This entry documents a search for the share of La replaced by Y at which LaAlO3 (cubic perovskite) attains a volume per atom of 10.43 Å³ (tolerance 0.04 Å³), using PBE in VASP 6.6.1. Calculations are available only at the following settings: 0, 25, 50, 75 and 100 %.

Starting at 50 %, the value obtained is 10.65 Å³.

The value is too high, and a single point does not indicate the direction of change. A second run at 0 % gives 11.07 Å³.

From the last two points, a linear estimate puts the target at roughly 76 %. The nearest setting is 75 %, where the result is 10.44 Å³.

With this result the target of 10.43 Å³ is met within the tolerance, and the search ends.